This section searches 9 crystals of space group P2_1/m for an effective electron mass of 1.001 mₑ within 0.030 mₑ, calculating one candidate at a time with PBEsol in GPAW 26.7.0. The minimum direct gap of each candidate is known from earlier calculations and is listed in the following table.

```json
[
  {"candidate": "MgSnO2", "minimum direct gap (eV)": 2.347},
  {"candidate": "SiGe", "minimum direct gap (eV)": 0.543},
  {"candidate": "Hf2GeN4", "minimum direct gap (eV)": 1.482},
  {"candidate": "AgBi2S3Cl", "minimum direct gap (eV)": 1.157},
  {"candidate": "Ag2CO3", "minimum direct gap (eV)": 1.143},
  {"candidate": "CaTeO3", "minimum direct gap (eV)": 2.827},
  {"candidate": "LuTa3O9", "minimum direct gap (eV)": 3.527},
  {"candidate": "TlPbI2Br", "minimum direct gap (eV)": 1.638},
  {"candidate": "BaSeS3", "minimum direct gap (eV)": 0.800}
]
```

For crystals of space group P2_1/m, previous calculations indicate that the effective electron mass is mostly larger where the minimum direct gap is larger. The candidates are selected on this basis.

The first calculation, for Hf2GeN4, yields an effective electron mass of 0.436 mₑ. The value lies below the target. Choosing a larger minimum direct gap, the next candidate is LuTa3O9 at 3.527 eV, giving 0.999 mₑ. The crystal thus meets the target of 1.001 mₑ, and no further candidate is examined.